**Determination of the biaxial strain in the (10-10) plane at which Li3N (P6_3/mmc) reaches a specified static permittivity**

The following runs, performed with LDA in VASP, seek the biaxial strain in the (10-10) plane that brings the static permittivity of Li3N (P6_3/mmc) to 12.51, with a tolerance of 0.04. Calculations are available only at the following settings: 0, +0.75, +1.5 and +2.25 %.

Starting at +1.5 %, the value obtained is 12.81.

As the result exceeds the target and the direction of change is not yet known, a further run follows at +2.25 %, giving 13.14.

A straight line through the last two runs reaches the target at about +0.82 %. The nearest available setting is +0.75 %, which gives 12.51.

The deviation from the target is within the tolerance, and the search stops here.